Which biaxial strain in the (001) plane gives TiVO4 (I-4m2) a density of 3.881 g/cm³, within 0.005 g/cm³? Calculations with PBE in VASP will tell us. Before guessing, remember that the setting can only be 0, +1.2, +2.4 and +3.6 %, because those are the runs we are able to do.

First we try +1.2 %, which gives 3.946 g/cm³.

So far the result is too high. We know that stretching a crystal usually lowers its density. That points us to +2.4 %, which comes out at 3.916 g/cm³.

A linear estimate from the last two runs points to about +3.8 %. Taking the nearest available setting, +3.6 %, we get 3.878 g/cm³.

Close enough to 3.881 g/cm³, and the search ends after three runs.